For 14 films that contain oxygen, the minimum direct gap is calculated successively with r2SCAN in VASP 6.6.1 until one is found with a value of 0.71 eV, within 0.09 eV. The mean nearest-neighbour distances of the candidates are known from previous calculations and are given below.

| candidate | crystal structure | film | mean nearest-neighbour distance (Å) |
|---|---|---|---|
| Nb2O5(110) | C2/m | 7.3 Å | 1.832 |
| SrGeTeO6(11-20) | P312 | 10.2 Å | 1.927 |
| BeO(001) | P4_2/mnm | 13.4 Å | 1.589 |
| NaReO4(001) | I4_1/a | 8.7 Å | 1.863 |
| HfSiO4(110) | I4_1/amd | 4.6 Å | 1.721 |
| In2O3(010) | Pbcn | 11.1 Å | 2.116 |
| Ge2N2O(110) | Cmc2_1 | 14.8 Å | 1.777 |
| MgSiO3(001) | C2/c | 9.8 Å | 1.679 |
| HfTiO4(100) | I-4m2 | 5.8 Å | 1.891 |
| Mg2Ge3O8(100) | C2/m | 14.6 Å | 1.886 |
| ScAlO3(11-20) | R3c | 5.1 Å | 1.883 |
| Ba2YTaO6(110) | Fm-3m | 6.0 Å | 2.111 |
| MgScGaO4(11-20) | R3m | 4.9 Å | 1.934 |
| TaNO(001) | C2/m | 12.8 Å | 1.936 |

For films that contain oxygen, the minimum direct gap has been found in most cases to decrease as the mean nearest-neighbour distance increases, which informs the selection of the next candidate.

The first candidate is BeO(001), and its minimum direct gap comes out at 6.24 eV. As the result is too high, In2O3(010) is chosen next, its mean nearest-neighbour distance of 2.116 Å being larger. It produces 0.70 eV. Accordingly, this is the crystal sought, and no further candidates need to be examined.